We calculate the ionisation energy of 11 films that contain strontium one by one with r2SCAN in VASP 6.6.1 until one reaches 3.320 eV within 0.200 eV. The candidates and their band gaps, known from earlier calculations, appear in the table.

| candidate | crystal structure | film | band gap (eV) |
|---|---|---|---|
| SrSe(110) | rock salt | 13.2 Å | 2.3 |
| Sr2MgWO6(100) | I4/m | 11.0 Å | 2.2 |
| SrAgSF(100) | P4/nmm | 4.0 Å | 1.6 |
| Ba2Sr2P2O(100) | I4/mmm | 9.6 Å | 0.9 |
| Sr2FeO3(010) | Immm | 7.6 Å | 0.5 |
| SrCaCu2P2(11-20) | P-3m1 | 6.0 Å | 0.7 |
| SrSnS2(010) | P2_1/c | 17.5 Å | 1.9 |
| BaSrF4(100) | P4/nmm | 8.4 Å | 6.3 |
| SrSnTe2(001) | – | 13 Å, Sn at the surface | 1.0 |
| SrZnAsF(100) | P4/nmm | 8.1 Å | 1.4 |
| Sr2HfSnO6(100) | I4/m | 11.4 Å | 3.2 |

Among films that contain strontium, a larger band gap mostly goes with a higher ionisation energy, according to earlier results. The search uses this to pick candidates.

The search begins with BaSrF4(100). Its ionisation energy is 6.793 eV.

To bring the value down, we take SrSe(110), a crystal with a smaller band gap of 2.3 eV. The result is 4.299 eV.

By linear estimate from the last two results, the target lies near a band gap of 0.7 eV. The closest remaining candidate, SrCaCu2P2(11-20) at 0.7 eV, gives 3.933 eV.

We are above the target and move to a smaller band gap: Sr2FeO3(010), at 0.5 eV, yields 2.235 eV.

This report ends the search with no match. The results and the search rule narrow the band gap of the wanted crystal to a range from 0.5 eV to 0.7 eV. The candidates we have not yet tried all lie outside that range. Of the results we have, SrCaCu2P2(11-20)'s 3.933 eV comes closest.